Using PBEsol in Quantum ESPRESSO 7.5, we look for the pressure that brings the Poisson's ratio of CdTe (zinc blende) to 0.406, with a tolerance of 0.003. The available settings are limited to 0, 1, 2 and 4 GPa.

The first run, at 0 GPa, gives 0.347. The value from the first run, made at one end of the range of settings, is too low. The remaining candidates all lie on one side of it. Taking 1 GPa next, we get 0.365.

Drawing a straight line through the last two results, we expect the target near 3.3 GPa. We take the closest available setting, 4 GPa, and get 0.406. That is within the tolerance, so the search ends here.

The table below lists all the runs described above, in the order in which they were made.

```json
[
  {"pressure (GPa)": 0, "Poisson's ratio": 0.347},
  {"pressure (GPa)": 1, "Poisson's ratio": 0.365},
  {"pressure (GPa)": 4, "Poisson's ratio": 0.406}
]
```